This part concerns GeC (P6_3mc). Using SCAN calculations in GPAW, I search for the biaxial strain in the (0001) plane at which its density is 6.08 g/cm³, give or take 0.02 g/cm³. My runs are restricted to -2, -1, 0, +1 and +2 %.

My first calculation was at 0 %. The result is 5.88 g/cm³. The value so far was too low. Since stretching a crystal usually lowers its density, I moved to -2 %, on the side this points to, and obtained 6.09 g/cm³. Since this is within the tolerance, no further runs were needed.